Among 14 crystals that contain silicon, I searched for one with a volume per atom within 0.700 Å³ of 8.740 Å³, calculating the candidates one at a time with r2SCAN+D3(BJ) in the unnamed plane-wave code. Below, each candidate is listed with its known mean atomic mass.

| candidate | structure | mean atomic mass (u) |
|---|---|---|
| ZnCu2SiS4 | Pmn2_1 | 43.6 |
| NbSi2Bi | P6_3mc | 89.5 |
| Si3SnO8 | Immm | 27.6 |
| Lu2Si2O7 | P2_1/m | 47.1 |
| Zr2SiGeO8 | I-4m2 | 34.3 |
| SiSn3O8 | C2/m | 42.7 |
| SiO2 | I-42d | 20.0 |
| WSi2 | P6_422 | 80.0 |
| ZrHfSiGeO8 | Pm | 41.5 |
| Si2TeS3 | Cm | 46.7 |
| ZrTiSi2 | Pmn2_1 | 48.8 |
| Zn2SiO4 | Pbam | 31.8 |
| SiC | P6_3mc | 20.0 |
| Cd2SiSnO6 | R3 | 46.8 |

I relied on a trend seen in earlier results for crystals that contain silicon: where the mean atomic mass is higher, the volume per atom is mostly larger as well.

For the first candidate, ZrHfSiGeO8, the volume per atom is 10.972 Å³.

That is too high, so I turned next to a crystal with a lower mean atomic mass: Zr2SiGeO8, whose mean atomic mass is 34.3 u. It gives 11.297 Å³.

Here the result for Zr2SiGeO8 went against the rule of thumb, away from the target. Since the mean atomic mass does not settle it, the search continues. Since the result is too high, the next candidate has a lower mean atomic mass. I chose Si3SnO8 (27.6 u), which gives 8.790 Å³.

I therefore take this crystal as the answer to the search, after three runs in total.